A search over pressure for a chosen lattice parameter c of GeBi2Te2S2 (I-4m2)

For GeBi2Te2S2 (I-4m2), the question was at which pressure its lattice parameter c would equal 11.83 Å, to within 0.03 Å. Runs with r2SCAN in the unnamed plane-wave code were made to answer it. Only the settings 0, 2, 4, 6 and 8 GPa were available for the runs.

A first run was made at 6 GPa and gave 11.59 Å.

The result up to this point had been too low. As pressure usually shortens the lattice parameters, 2 GPa lay on the side that should correct this, and it gave 11.85 Å. That value was close enough to 11.83 Å, and no further runs were made. In total the search took two runs.